We determine the strain along [100] under uniaxial stress at which the volume per atom of Sn2IF3 (Cmcm) reaches 20.767 Å³, within 0.005 Å³, using LDA calculations in SIESTA 5.4.2. Calculations are available only at -0.5, 0, +0.5 and +1 %.

The first run, at 0 %, gives 20.797 Å³.

It is known that stretching a crystal usually gives it more volume. As the result was too high, the search moved to -0.5 % and obtained 20.765 Å³.

With this, the search for 20.767 Å³ is complete after two runs.

An interpolation between the runs puts the setting for exactly 20.767 Å³ at about -0.469 %.